Calculations with r2SCAN, performed in the unnamed code, are used to locate the strain along [0001] under uniaxial stress at which V3W4N7 (P3m1) has a volume per atom of 9.43 Å³, within 0.01 Å³. Calculations are available only at the following settings: -1.6, -0.8, 0, +0.8 and +1.6 %.

The first run, at 0 %, gives 9.51 Å³.

It is well established that stretching a crystal usually gives it more volume. As the current result was too high, the setting −1.6 % was the sensible next choice, and it returned 9.43 Å³.

That is close enough to the target of 9.43 Å³, so the search stops after two runs.